The task is to find, among 15 crystals that contain zirconium, a crystal whose density of states near the Fermi level is 0.360 states/eV per atom, allowing a deviation of 0.040 states/eV per atom. We calculate the candidates one after another with PBEsol in FLEUR. Before we begin, we collect the known values of mean atomic mass for all candidates in a table.

\begin{tabular}{lrr}
\hline
candidate & structure & mean atomic mass (u) \\
\hline
ZrTiGe2 & Pmmn & 71.1 \\
Zr4AlGe & P-6m2 & 77.4 \\
ZrCrMo2 & P2/m & 83.8 \\
Zr2Ni & I4/mcm & 80.4 \\
ZrTaC2 & P4/nmm & 74.0 \\
ZrTaSi2 & P4/mmm & 82.1 \\
Zr2TiTaSi4 & Pmm2 & 65.5 \\
ZrNbH4 & R-3m & 31.4 \\
Zr2HfC3 & I4/mmm & 66.2 \\
LiZrPb2 & P4/nmm & 128.1 \\
ZrB2 & P6/mmm & 37.6 \\
ScZrC2 & R-3m & 40.1 \\
Zr2TaC2 & P6\_3/mmc & 77.5 \\
BaY2Zr & P-6m2 & 101.6 \\
ZrHfNO & R3m & 74.9 \\
\hline
\end{tabular}

It helps to know a trend seen in earlier results for crystals that contain zirconium: a higher mean atomic mass usually comes with a higher density of states near the Fermi level. We rely on this trend when picking candidates.

For the first run we choose ZrCrMo2, and obtain 0.803 states/eV per atom. We are above the target, so we look for a lower mean atomic mass. The choice falls on ScZrC2, with 40.1 u, which gives 0.468 states/eV per atom. The result exceeds the target. Following the rule of thumb, we move to a lower mean atomic mass and calculate ZrNbH4, whose mean atomic mass is 31.4 u. The result is 0.344 states/eV per atom. This is the crystal we were looking for, and the search ends here after three runs.